The aim of this series is to determine at which biaxial strain in the (0001) plane the mean nearest-neighbour distance of CaZn2Sb2 (P-3m1) reaches 2.776 Å, within 0.001 Å. Calculations with r2SCAN in the unnamed code are used to answer this. The runs are restricted to -1.5, -1, -0.5 and 0 %, and no other settings are available.

The initial run was made at 0 % and produced 2.794 Å. It is established that stretching a crystal usually moves its atoms apart. Given that the value so far is too high, the next setting to examine is −0.5 %, and its result is 2.785 Å. A straight line through the last two runs reaches the target at about −1.00 %. The nearest available setting is −1 %, which gave 2.777 Å. This lies within the tolerance of the target, and the search is concluded after three runs.

All of the runs discussed in this section are collected below in chronological order.

\begin{tabular}{lr}
\hline
strain (\%) & mean nearest-neighbour distance (Å) \\
\hline
0 & 2.794 \\
-0.5 & 2.785 \\
-1 & 2.777 \\
\hline
\end{tabular}